Which of the crystals of space group P-4m2 has the net spin moment per atom we want

The task is to find, among 9 crystals of space group P-4m2, a crystal with a net spin moment per atom of 0.131 μB, to within 0.030 μB, calculating one candidate at a time with LDA in FLEUR MaX-R8.1. Before any of this, the structures had been relaxed with a different method, PBE. To start with, this is the density of states near the Fermi level of each candidate from earlier calculations:

```
candidate   DOS within 0.2 eV of the Fermi level (states/eV per atom)
Fe3Ni3Pt2                                                       1.077
Fe2Ni3Au3                                                       1.329
MnFeNi3Pd3                                                      0.785
Mn3Fe3Pt2                                                       1.872
Fe3Pd3Pt2                                                       1.004
Fe3Co3Pt2                                                       1.100
Fe2Ni3Pt3                                                       0.984
TiNbO4                                                          0.755
Fe2Co3Ni3                                                       0.845
```

Among earlier results for crystals of space group P-4m2, those with a higher density of states near the Fermi level mostly have a larger net spin moment per atom, so that is what guides the choice here.

The first calculation is for Fe2Ni3Au3, and the result is 0.992 μB.

The value lies above the target. A crystal with a lower density of states near the Fermi level should help, so TiNbO4 (0.755 states/eV per atom) is next, giving 0.134 μB.

This is the one we wanted, and the search ends after two runs.